This section asks which share of Si replaced by Ge gives WSi2 (I4/mmm) a lattice parameter a of 3.3198 Å, within 0.0060 Å. Each run is an r2SCAN+SOC calculation in the unnamed plane-wave code. We can run calculations at 0, 25, 50, 75 and 100 %, and at no other settings.

The first run, at 25 %, gives 3.2404 Å. The result lies below the target. To learn which way to go, we add a run at 0 %, which gives 3.2112 Å. A linear estimate through the two most recent results points to about 93 %. At 100 %, the nearest setting available, we get 3.3237 Å. With the result inside the tolerance around the target of 3.3198 Å, the search is complete.